The question is which of 13 crystals that contain rubidium reaches a volume per atom of 32.78 Å³, within 1.00 Å³. Candidates are calculated one after another using PBEsol in VASP 6.6.1.

Candidates with their known mean atomic mass:

```
candidate           mean atomic mass (u)
RbYCdN2 (Pm)                       62.96
CsRbLiInCl6 (R3m)                  55.28
CsRbPb2I6 (Pmn2_1)                139.42
RbKCr2O3 (R-3m)                    39.51
RbKO (P4/nmm)                      46.85
Cs3RbI2Br2 (I4mm)                 112.23
Rb2KVO8 (I-42m)                    32.41
RbCOF3 (P2_1/c)                    28.41
Rb2InAgCl6 (Fm-3m)                 60.63
RbLaS2 (R-3m)                      72.12
RbLiS (P4/nmm)                     41.49
Rb3KTa4O12 (Cm)                    60.56
RbAu3PBr (P3m1)                   131.21
```

The choice follows earlier results for crystals that contain rubidium: those with a higher mean atomic mass mostly have a larger volume per atom as well. A first calculation for RbLiS gives 22.86 Å³. That is below the target, so the next candidate should have a higher mean atomic mass: RbLaS2, whose mean atomic mass is 72.12 u. It gives 29.72 Å³. Since the value is too low, Cs3RbI2Br2 is tried next for its higher mean atomic mass of 112.23 u. It gives 41.04 Å³. RbLaS2 gave the closest result, 29.72 Å³. By the rule guiding the search and the results so far, the wanted crystal needs its mean atomic mass between 72.12 u and 112.23 u. No untried candidate is in that window, so the search stops after three runs.